Which of 9 crystals of three elements has a minimum direct gap of 2.074 eV, within 0.100 eV? We calculate the minimum direct gap for one candidate at a time, with LDA in SIESTA 5.4.2. Earlier work gives us the mean nearest-neighbour distance for all candidates. The table collects them.

```
candidate,structure,mean nearest-neighbour distance (Å)
MoTeSe,P-3m1,2.5974
MgZn2S3,Pmn2_1,2.3309
Sr3P2O8,R-3m,1.7534
SiSnC2,R3m,1.9469
ZnTlF3,cubic perovskite,2.1904
ZrTiO4,R-3m,2.0708
ScInN2,P4/mmm,2.2638
AlGaS3,Cm,2.2911
NaZnF3,Pnma,2.0460
```

We draw on earlier results for crystals of three elements. In these, a larger mean nearest-neighbour distance mostly means a smaller minimum direct gap. That steers the choice. The first candidate is ScInN2. Its minimum direct gap comes out as 0.969 eV. This is too low. So we pick a crystal with a smaller mean nearest-neighbour distance: ZrTiO4, with 2.0708 Å. It gives 1.863 eV. Fit a straight line to the last two results. The target sits at a mean nearest-neighbour distance of about 2.0252 Å. NaZnF3, with 2.0460 Å, is the best match left and yields 4.158 eV. We stop the search after three runs. The results and the rule behind the search say that the wanted crystal should have a mean nearest-neighbour distance between 2.0460 Å and 2.0708 Å. None of the untried candidates lies there. Among the crystals tried, ZrTiO4 comes closest, at 1.863 eV.